The search concerns 8 crystals with the Heusler structure that contain tin, and the goal is a density of states near the Fermi level of 0.51 states/eV per atom, within 0.01 states/eV per atom. With r2SCAN in GPAW, the candidates are calculated one at a time. Geometries were taken from an earlier relaxation with PBEsol. Already available for all candidates is the mean atomic mass, listed in the following table.

| candidate | mean atomic mass (u) |
|---|---|
| FeIr2Sn | 139.75 |
| MnNi2Sn | 72.76 |
| LiPd2Sn | 84.62 |
| FeOs2Sn | 138.75 |
| MgNi2Sn | 65.10 |
| LiAg2Sn | 85.35 |
| FeRu2Sn | 94.17 |
| LiRh2Sn | 82.87 |

In the search that follows, one guide is the trend seen earlier for crystals with the Heusler structure that contain tin: where the mean atomic mass is higher, the density of states near the Fermi level is mostly higher as well.

We begin with FeIr2Sn, which gives 1.08 states/eV per atom. Above the target as it is, this result calls for a crystal with a lower mean atomic mass. The choice falls on MnNi2Sn, with 72.76 u, which gives 0.51 states/eV per atom. Since this falls within the tolerance, the search is complete and this crystal is the answer.